Calculations with PBEsol in ABINIT 10.8.3 are used to establish the biaxial strain in the (001) plane that gives BaSe (rock salt) a minimum direct gap of 1.96 eV, to within 0.01 eV. Only the settings -1.5, -0.75, 0, +0.75 and +1.5 % can be used for runs.

The first run, at 0 %, gives 2.00 eV. As the result is too high and a single run does not indicate the direction, a second calculation is performed at -0.75 %, yielding 1.96 eV. The target of 1.96 eV is thus reached within the tolerance, and the search ends here.